**Searching crystals that contain tin for a target elastic constant C13**

Which of 13 crystals that contain tin has an elastic constant C13 of 14.84 GPa, within 3.00 GPa? To find out, I calculated the elastic constant C13 with PET-OMat-S in UPET for one candidate after another.

For reference, this table shows the volume per atom of each candidate from earlier calculations.

| candidate | volume per atom (Å³) |
|---|---|
| LuCo2GeSn (I4mm) | 17.3 |
| VGeSnC (P-4m2) | 18.6 |
| In2NiSn (P4/mmm) | 21.3 |
| Li2Sc2Sn (P4/mbm) | 20.2 |
| Nb4Sn3 (I4/mmm) | 19.9 |
| ZrSi2SnC2 (P3m1) | 15.9 |
| SnPbTe2 (P4/mmm) | 34.3 |
| CuAgPdSn (R3m) | 16.8 |
| ZnSnAs2 (P3m1) | 26.4 |
| EuSnN2 (P3m1) | 18.5 |
| Mo3GeSnC3 (P3m1) | 15.7 |
| SrAlSn (P-6m2) | 29.9 |
| CdGe2SnP4 (I-4) | 24.2 |

For crystals that contain tin, the earlier data suggest a pattern: the volume per atom and the elastic constant C13 mostly move in opposite directions. So when I needed a lower elastic constant C13, I looked at candidates with a larger volume per atom. I calculated CuAgPdSn first. The result was 69.69 GPa. The value lies above the target, so I went on to ZnSnAs2, whose volume per atom is larger (26.4 Å³). It gave 19.69 GPa. That is too high, so I moved to a crystal with a larger volume per atom: SrAlSn, at 29.9 Å³. It gave 6.73 GPa. The search ended with no crystal found. From the rule I followed and the values collected so far, I expected the volume per atom of the wanted crystal to fall between 26.4 Å³ and 29.9 Å³. No candidate left untried has a volume per atom in that interval. Of the crystals I did compute, ZnSnAs2 came closest, with 19.69 GPa.